To find an ionisation energy of 6.3 eV within 0.2 eV among 13 films with (100) faces, the candidates are calculated one by one with HSE06@PBE in GPAW 26.7.0. Before these calculations, all structures were relaxed with LDA. For each candidate, the band gap is known from earlier calculations and is given below.

```
candidate	crystal structure	film	band gap (eV)
HfSnO4(100)	Cmmm	13.4 Å	3.254
ZrO2(100)	Pca2_1	5.2 Å	5.672
GaAlP2(100)	P-4m2	13.4 Å	1.645
NaAg2SbS4(100)	I-42m	12.1 Å	2.025
GeO2(100)	rutile	8.8 Å	4.152
RbGaF4(100)	I-4m2	14.8 Å	7.135
Ga2O3(100)	C2/m	17.7 Å	4.207
SiO2(100)	P4_12_12	7.4 Å	7.518
Ga2InAs3(100)	Imm2	8.1 Å	1.628
Ga3InO6(100)	–	12 Å, In at the surface	3.869
In3AsP2(100)	Imm2	6.3 Å	1.060
SiGe4(100)	C2/m	11.4 Å, H-capped	1.634
ZnGeN2(100)	Pna2_1	8.1 Å	2.316
```

For films with (100) faces, earlier results indicate that the band gap and the ionisation energy mostly rise together: a larger band gap tends to accompany a higher ionisation energy. The choice of candidates follows this. The calculation for GeO2(100), taken first, yields 9.9 eV. To bring the value down, the next candidate is In3AsP2(100), with a smaller band gap of 1.060 eV. Its result is 5.4 eV. A straight line through the previous two results reaches the target at a band gap of about 1.678 eV. Calculating GaAlP2(100), the closest remaining candidate at 1.645 eV, gives 6.0 eV. The last two results, joined by a straight line, point to a band gap of about 1.938 eV. NaAg2SbS4(100), with 2.025 eV, is the closest remaining candidate and gives 6.2 eV. This is the crystal that was looked for, and the search ends.